Calculations with PBEsol in VASP are used to find the biaxial strain in the (0001) plane that brings the minimum optical phonon frequency of KZnSb (P-6m2) to 80.2 cm⁻¹, within 0.4 cm⁻¹. Calculations are available only at the following settings: 0, +1.5, +3 and +4.5 %.

At 0 %, the first run yields 71.2 cm⁻¹.

Because the first setting lay at the limit of the range and the value came out too low, only one side is left to search. The run at +3 % gives 78.4 cm⁻¹.

Moving further in the same direction, the run at +4.5 % gives 80.1 cm⁻¹.

The result meets the target of 80.2 cm⁻¹ within the tolerance, so no further run is needed. The search took three runs.